### The effective electron mass of crystals of space group Pmma: a search for a given value

The question was which of 12 crystals of space group Pmma had an effective electron mass of 0.275 mₑ, within 0.010 mₑ. The effective electron mass was calculated for one candidate at a time with PBEsol in VASP 6.6.1.

The band gap of each candidate was already known from earlier calculations and is listed below.

| candidate | band gap (eV) |
|---|---|
| LaHfNO2 | 1.27 |
| AgHgTeI | 1.18 |
| ZnCdSnO4 | 0.48 |
| TlPbBrCl2 | 1.95 |
| LuZrNO2 | 0.91 |
| LuHfNO2 | 1.01 |
| BaSrTi2O6 | 1.75 |
| LaTiNO2 | 0.72 |
| CsAuTe | 1.06 |
| ScInN2 | 0.98 |
| AlHgNO | 1.93 |
| LaZrNO2 | 1.31 |

Earlier results for crystals of space group Pmma showed that those with a larger band gap mostly had a larger effective electron mass, and this guided the choice of candidates.

Starting with ZnCdSnO4, the effective electron mass was found to be 0.154 mₑ. This was too low, so a crystal with a larger band gap was tried next: ScInN2, with a band gap of 0.98 eV. It gave 0.238 mₑ. Based on a linear estimate from the last two results, the target corresponded to a band gap of about 1.20 eV. Next came AgHgTeI, the nearest remaining candidate (1.18 eV), which gave 0.276 mₑ. The search therefore ended with this crystal, which came within the tolerance of the target.